Task: find the biaxial strain in the (001) plane at which the density of Ti4C3N (Pm-3m) reaches 5.174 g/cm³ within 0.010 g/cm³, using PBEsol calculations in VASP. The calculations can be run at -1.6, -0.8, 0, +0.8 and +1.6 % and at no other setting.

At −1.6 %: 5.279 g/cm³. The current value is too high. As stretching a crystal usually lowers its density, 0 % is the setting to try next. It gives 5.149 g/cm³. The target lies between the results at −1.6 % and 0 %, so −0.8 % comes next and gives 5.213 g/cm³. The target 5.174 g/cm³ lies between the results for −0.8 % and 0 %, but neither is within the tolerance. Closest is 0 %, with 5.149 g/cm³. A straight line between the two reaches the target at about −0.31 %.